To determine at which pressure the mean nearest-neighbour distance of CsLiPb2Cl6 (P4/mmm) comes to 2.89 Å (within 0.01 Å), we performed a series of PET-OMat-S calculations with UPET. Runs can be carried out only at 0, 1.5, 3, 4.5 and 6 GPa, with no intermediate settings.

The search starts at 0 GPa with a result of 3.05 Å. With the current value too high, the choice of the next setting follows from the fact that pressure usually brings the atoms closer together. Accordingly, 3 GPa is calculated next and yields 2.93 Å. According to a linear estimate from the last two runs, the target is reached at about 4.0 GPa. At 4.5 GPa, the closest available setting, we find 2.89 Å. With 2.89 Å at 4.5 GPa, the target of 2.89 Å is reached after three runs.